Finding the biaxial strain in the (0001) plane that gives SiGe (wurtzite) a chosen volume per atom

The aim here is a volume per atom of 22.61 Å³ for SiGe (wurtzite), to within 0.09 Å³, by adjusting the biaxial strain in the (0001) plane. Each trial is a calculation with r2SCAN in GPAW. Only the following settings can be computed: 0, +1.5, +3 and +4.5 %.

A first calculation at +1.5 % yields 22.01 Å³. The value so far is too low. Since stretching a crystal usually gives it more volume, the next setting to try is +4.5 %, on the side this points to. It gives 23.17 Å³. If the result changed in a straight line, the target would lie at about +3.1 %. The run at +3 %, the nearest available setting, gives 22.59 Å³. With this, the target of 22.61 Å³ is met within the tolerance, and no further runs are needed.